A sequence of runs with PBE+D3(BJ) in VASP 6.6.1 is carried out to identify the biaxial strain in the (0001) plane at which the density of TaSbSe4 (P-6m2) equals 7.700 g/cm³ within 0.020 g/cm³. The settings considered here are restricted to -3, -2, -1 and 0 %.

Starting at -1 %, the calculation gives 7.462 g/cm³. It is known that stretching a crystal usually lowers its density. With the current value too low, the calculation was therefore repeated at -2 %, which yielded 7.587 g/cm³. A linear estimate from the last two runs places the target near -2.9 %. The closest setting available is -3 %, and it yields 7.713 g/cm³. This lies within the tolerance, and the search was concluded after three runs.